For Zr2HfTiO8 (I-42m), the strain along [001] under uniaxial stress is varied until the effective electron mass comes to 2.899 mₑ within 0.006 mₑ. Runs use VASP with r2SCAN. Calculations can be run at -1.5, -0.75, 0, +0.75 and +1.5 % and at no other settings.

Starting at +1.5 %, the result is 3.002 mₑ. The first run was made at an end of the range, and its value exceeds the target. This leaves settings on one side only, and +0.75 %, run next, gives 2.977 mₑ. The last two runs give a linear estimate of about -1.59 %, so the next run is at -1.5 %, the nearest available setting. It gives 2.884 mₑ.

The target lies between the results at -1.5 % and +0.75 %, so the next run is at 0 %, between them. It gives 2.945 mₑ. The target is bracketed by -1.5 % and 0 %. A run at -0.75 %, in between, gives 2.916 mₑ. No setting meets the tolerance. -1.5 % and -0.75 % are neighbours whose results bracket 2.899 mₑ, and the closer of the two is -1.5 % at 2.884 mₑ. Linear interpolation places the target near -1.15 %.